Among 12 crystals of four elements, the search looks for one with a density of 12.3 g/cm³, within 0.3 g/cm³. Each candidate is calculated separately with r2SCAN in the unnamed plane-wave code.

For all candidates, the mean atomic mass is known beforehand:

```
candidate           mean atomic mass (u)
Cd2HgSe2S (P3m1)                  102.57
Mg4ZrGeO8 (I-4)                    27.79
LiAl2AgS4 (I-4)                    37.13
ZrHfRuN3 (P3m1)                    68.80
CoPt3SiGe3 (Pm)                   111.27
Na3PSe2S2 (Fmm2)                   40.25
TiCo4Mo5Si6 (Amm2)                 58.24
TaMo2SiC4 (P3m1)                   56.12
Ge3Sn3P5N3 (P-6)                   55.07
TiNbCN (Pmm2)                      41.70
MgZnCdTe3 (Imm2)                   97.48
AlGa3Sb3As (Cm)                    84.54
```

Among crystals of four elements, a higher mean atomic mass mostly goes with a higher density, according to earlier results. This guides the choice of candidates.

1. Calculation of Ge3Sn3P5N3 comes first and gives 4.5 g/cm³.
2. The result is too low, so the next candidate has a higher mean atomic mass: CoPt3SiGe3, with 111.27 u. It gives 12.2 g/cm³.

This crystal meets the target of 12.3 g/cm³, found after two runs.